Question: which of 12 films that contain platinum has a maximum atomic spin moment of 3.2 μB, within 0.1 μB? The maximum atomic spin moment is calculated with r2SCAN in the unnamed plane-wave code, one candidate at a time. The crystal structures were relaxed beforehand with a different method, PBEsol. Each candidate has a known density of states near the Fermi level from earlier work. The values are these:

| candidate | crystal structure | film | DOS within 0.2 eV of the Fermi level (states/eV per atom) |
|---|---|---|---|
| MnCo2Ni2CuPt2(110) | – | 8 Å, Cu at the surface | 0.72 |
| Fe3Co4Ni6Pt2(100) | – | 11 Å, Pt at the surface | 0.92 |
| Zn4CoNiPt2(110) | – | 9 Å, Co at the surface | 0.32 |
| Ni6PdPt(110) | – | 8 Å, Pt at the surface | 1.02 |
| Ni4Cu2Pt3(001) | – | 12 Å, Cu at the surface | 0.95 |
| Ni6CuPt(111) | – | 8 Å, Pt at the surface | 0.95 |
| Ni4Pd2Pt3(001) | – | 12 Å, Pd at the surface | 1.09 |
| MnFeCo2Ni2Pt2(110) | – | 8 Å, Fe at the surface | 0.72 |
| Ni5Pd3Pt2(110) | – | 9 Å, Pt at the surface | 1.14 |
| Co2Ni2Pt(11-20) | R3m | 5.1 Å | 0.85 |
| Mn2PtIr(001) | C2/m | 4.3 Å | 0.84 |
| Fe3Pt(111) | Cu3Au type | 4.2 Å | 0.79 |

Among films that contain platinum, earlier results link the two properties. When the density of states near the Fermi level is higher, the maximum atomic spin moment is mostly smaller. The choice follows this.

For Fe3Co4Ni6Pt2(100), the first candidate, the calculation gives 3.0 μB. The result is below the target. So the next pick is Co2Ni2Pt(11-20), with a lower density of states near the Fermi level of 0.85 states/eV per atom. It gives 2.1 μB. Co2Ni2Pt(11-20) breaks the rule of thumb. Its result lies further from the target. Other factors besides the density of states near the Fermi level matter. The search continues. Since the result is too low, the next candidate has a lower density of states near the Fermi level. This is MnCo2Ni2CuPt2(110), with 0.72 states/eV per atom. Its result: 3.6 μB. The last result is too high. So a crystal with a higher density of states near the Fermi level is next: Fe3Pt(111), with 0.79 states/eV per atom. It gives 3.2 μB. This is the crystal that was sought.